This section determines the biaxial strain in the (001) plane at which the mean nearest-neighbour distance of AlGa4P5 (Cm) reaches 2.3883 Å, within 0.0010 Å. The question is answered by calculations with PBE in VASP. The set of permitted settings comprises -1, 0, +1 and +2 % and nothing beyond these.

An initial calculation at 0 % yields 2.3817 Å.

The result so far is too low. The relation that stretching a crystal usually moves its atoms apart determines the side on which the search continues, and the calculation at +1 % yields 2.3883 Å. The target is thereby reached within the tolerance, and the search closes after two runs.